At which pressure does GaSb (zinc blende) attain a change in volume per atom of −3.40 % (tolerance 0.20 %)? This is addressed with PBEsol calculations performed in VASP 6.6.1. Calculations are available only at the following settings: 1, 2, 3 and 4 GPa.

At 3 GPa, the initial calculation yields −5.00 %.
Since the value is too low and its dependence on the setting is unknown, a second point at 1 GPa is calculated: −1.87 %.
A linear fit to the two most recent results places the target near 2.0 GPa. At 2 GPa, the nearest setting available, the result is −3.50 %.
The target of −3.40 % is thus reached within tolerance after three runs.